At what biaxial strain in its plane does TlI (single layer) reach a band gap of 3.131 eV, to within 0.010 eV? Calculations with SCAN in VASP 6.6.1 can settle this. The choice is limited to 0, +1.5, +3 and +4.5 %, so any answer has to be one of those.

The first run, at 0 %, gives 3.041 eV. Too low on the first try, and that try was already at one end of the range. So the remaining candidates all lie on one side, and the next run uses +1.5 %, giving 3.129 eV. That is within the tolerance, so the search stops here.